The task is to pick, from 11 crystals that contain strontium, the one whose effective hole mass is 0.4 mₑ within 0.1 mₑ. We work through the candidates one by one, using TPSS in VASP 6.6.1.

The table below lists the band gap of each candidate, taken from earlier calculations.

| candidate | band gap (eV) |
|---|---|
| BaSrH4 (P4/mmm) | 1.2 |
| Sr2TiPbO6 (P4/mmm) | 0.5 |
| Sr3Zr2SnO9 (P4/mmm) | 2.9 |
| Sr2ZrHfO6 (I4/m) | 4.0 |
| SrMg2Bi2 (P-3m1) | 0.6 |
| SrCN2 (R-3m) | 3.6 |
| SrZnPF (P4/nmm) | 1.0 |
| Sr3Hf2SnO9 (P4/mmm) | 3.0 |
| Cs2SrV4O12 (P4/mmm) | 2.6 |
| SrSO3 (P2_1/m) | 4.6 |
| Sr2HfGeO6 (Fm-3m) | 4.4 |

Among crystals that contain strontium, earlier results show that the effective hole mass is mostly larger when the band gap is larger. This guides our choice of candidate. We start with Sr2HfGeO6. The calculation gives 1.1 mₑ. We are above the target, so we go to Sr3Zr2SnO9, whose band gap of 2.9 eV is smaller. This gives 1.3 mₑ. The result for Sr3Zr2SnO9 moved away from the target, against the rule of thumb. So the band gap is not all that counts, and we go on with the search. To bring the value down toward the target, we try BaSrH4, with a smaller band gap of 1.2 eV. The result is 0.4 mₑ. This is within the tolerance of the target, so this crystal is the one we were looking for.